Calculations with r2SCAN in the unnamed plane-wave code, done one candidate at a time, were used to find which of 10 indium-doped crystals that contain oxygen has a change in volume per atom of 3.788 %, within 0.200 %. Each candidate already has a calculated distance to the site's neighbours from earlier work. These are the values:

```
candidate,crystal structure,defect,mean distance to neighbours (Å)
NaTi2BiO6,R3,"In-doped, cell of 40 atoms",2.09
ZnMoO4,P2/c,"In-doped, cell of 24 atoms",2.15
Ba2IrO4,I4/mmm,"In-doped, cell of 35 atoms",2.14
V2Mn2O7,C2/m,"In-doped, cell of 33 atoms",2.17
HfTiPb2O6,I4mm,"In-doped, cell of 40 atoms",2.65
Si3GeO8,P2/m,"In-doped, cell of 48 atoms",2.05
ScZnAlO4,R3m,"In-doped, −3% biaxial strain in the (0001) plane, cell of 28 atoms",2.11
ScVO4,I4_1/a,"In-doped, cell of 24 atoms",2.08
TiZnO3,R-3,"In-doped, cell of 40 atoms",2.16
SrTiO3,cubic perovskite,"In-doped, cell of 40 atoms",2.77
```

In indium-doped crystals that contain oxygen, the distance to the site's neighbours and change in volume per atom have mostly moved in opposite directions in earlier results: a larger distance to the site's neighbours, a smaller change in volume per atom. That is used to pick the next candidate.

1. The calculated change in volume per atom of In-doped Ba2IrO4, the first candidate, is 1.935 %.
2. The result is too low. In-doped Si3GeO8, whose distance to the site's neighbours is 2.05 Å and so smaller, gives 3.802 %.

This crystal meets the target within the tolerance. Total: two runs.